Among 13 crystals that contain hafnium, the aim is a linear thermal expansion coefficient at 300 K of 8.0 ×10⁻⁶/K (tolerance 0.3 ×10⁻⁶/K). Candidates are calculated one by one using PBEsol in VASP.

Earlier calculations give the Debye temperature of each candidate:

| candidate | elastic Debye temperature (K) |
|---|---|
| HfNi2 (cubic Laves) | 380 |
| HfGeSe (P4/nmm) | 353 |
| Hf3TiC4 (Pm-3m) | 591 |
| HfS2 (Fd-3m) | 267 |
| HfTi3B8 (P6/mmm) | 1009 |
| HfSiS (P4/nmm) | 465 |
| HfMoC2 (P-3m1) | 559 |
| Hf3Be (P6_3/mmc) | 237 |
| Hf2TiC2N (P-3m1) | 631 |
| HfNi2Sn (Heusler) | 298 |
| HfTeS (F-43m) | 185 |
| Hf2NbCN2 (I4mm) | 570 |
| Hf2CN (P4/mmm) | 568 |

Prior data on crystals that contain hafnium link a higher Debye temperature with a smaller linear thermal expansion coefficient at 300 K in most cases. This relation directs the search.

The search begins with HfNi2Sn. Its calculated linear thermal expansion coefficient at 300 K is 12.8 ×10⁻⁶/K.

This is too high, so a crystal with a higher Debye temperature follows: Hf2TiC2N, with 631 K. It gives 5.6 ×10⁻⁶/K.

The last two results, joined by a straight line, point to a Debye temperature of roughly 520 K. HfMoC2, with 559 K, is nearest among those left and returns 6.2 ×10⁻⁶/K.

A straight line through the last two results puts the target at a Debye temperature of about 343 K. Of the remaining candidates, HfGeSe comes nearest (353 K) and gives 9.4 ×10⁻⁶/K.

Linear estimation gives a Debye temperature of about 443 K for the target. Among the candidates left, HfSiS lies nearest at 465 K, and its result is 7.8 ×10⁻⁶/K.

With the target of 8.0 ×10⁻⁶/K met, this crystal is the one sought, found after five runs.